### Finding the strain along [11-20] under uniaxial stress that gives HgSiPN (P3m1) a target uniaxial stress

The target is a uniaxial stress of -1.7 GPa for HgSiPN (P3m1), with a tolerance of 0.2 GPa. We vary the strain along [11-20] under uniaxial stress and compute each setting with PBE in VASP 6.6.1. We restrict the calculations to the settings -1.5, -0.75, +0.75 and +1.5 %, since the setup admits no others.

Starting at -0.75 %, we find -0.9 GPa. The current value is too high. Since more stretching needs more tensile stress, the search moves to -1.5 %, which gives -1.8 GPa. This lies within the tolerance, and the search ends after two runs.